A search over crystals that contain cadmium for a chosen value of formation energy

Which of 10 crystals that contain cadmium has a formation energy of -2.87 eV/atom, to within 0.10 eV/atom? We calculate the formation energy with optB88-vdW in SIESTA 5.4.2, one candidate at a time.

The mean nearest-neighbour distance of each candidate is known from earlier calculations and is listed below.

| candidate | structure | mean nearest-neighbour distance (Å) |
|---|---|---|
| CdO | rock salt | 2.380 |
| CdSiTe2Se | R3m | 2.821 |
| Mg4CdSe2S3 | R3m | 2.504 |
| Cd7HgTe2S6 | P3m1 | 2.604 |
| CdCu | CsCl type | 2.761 |
| ZnAl4CdO8 | F-43m | 1.964 |
| Zn2Cd3HgSe6 | P3m1 | 2.593 |
| MgCdO2 | Pmmn | 2.171 |
| Cd3Se2S | I-4m2 | 2.629 |
| CdTiO3 | R-3 | 1.964 |

We let earlier results for crystals that contain cadmium guide the choice. In those, a larger mean nearest-neighbour distance mostly came with a higher formation energy.

The first candidate is Mg4CdSe2S3, and its formation energy comes out as -1.43 eV/atom.

Since we are above the target, we choose a crystal with a smaller mean nearest-neighbour distance. MgCdO2, at 2.171 Å, gives -2.26 eV/atom.

Too high, then, and so the next candidate should have a smaller mean nearest-neighbour distance. We take ZnAl4CdO8 (1.964 Å) and find -2.84 eV/atom.

That is close enough to the target of -2.87 eV/atom, so this crystal is our answer.